**Screening crystals of space group P312 that contain oxygen for a target elastic constant C11**

The aim is to identify which of 16 crystals of space group P312 that contain oxygen has an elastic constant C11 of 197.92 GPa, within 5.00 GPa. The elastic constant C11 is calculated for one candidate at a time, using MACE-MPA-0 in MACE. Values of the formation energy from earlier calculations are available for each candidate and are shown in the table below.

| candidate | formation energy (eV/atom) |
|---|---|
| LuTiTeO6 | −2.5541 |
| LuTiSO6 | −2.3552 |
| LuTiSeO6 | −2.3817 |
| PbSbPO6 | −1.7320 |
| NbPbAsO6 | −1.9158 |
| PbSbAsO6 | −1.5166 |
| YTiSO6 | −2.3432 |
| ScTiSO6 | −2.2768 |
| InAg5BiO6 | −0.7476 |
| InAg5PO6 | −0.8915 |
| InAg5SbO6 | −0.8568 |
| Hf6CO | −0.9647 |
| LaTiSO6 | −2.3846 |
| SrPtTeO6 | −1.6137 |
| CaNbAsO6 | −2.3761 |
| CaBiAsO6 | −1.7092 |

For crystals of space group P312 that contain oxygen, previous results indicate that the elastic constant C11 is mostly lower where the formation energy is higher. The next candidate is chosen on this basis.

Starting with LuTiSeO6, the result obtained is 227.06 GPa.

This is too high, so a crystal with a higher formation energy is chosen next: NbPbAsO6, with a formation energy of −1.9158 eV/atom. It gives 200.17 GPa.

The value agrees with the target of 197.92 GPa within the tolerance, so this crystal is the one being looked for.